For AlPS4 (P-42c), the biaxial strain in the (001) plane is sought at which the volume per atom equals 23.44 Å³, with a tolerance of 0.02 Å³. The values are obtained from calculations with PBE+D3(BJ) in VASP. Calculations can be performed only at the following settings: 0, +1, +2 and +3 %.

The search begins at +3 %, where the result is 23.74 Å³.

The result so far is too high. The relation that stretching a crystal usually gives it more volume determines the side on which the search continues, and the calculation at +2 % yields 23.60 Å³.

A straight line fitted to the last two values meets the target at approximately +0.9 %. The run at +1 %, the setting closest to this estimate, returns 23.45 Å³.

The result is therefore close enough to the target of 23.44 Å³, and the search ends after three runs.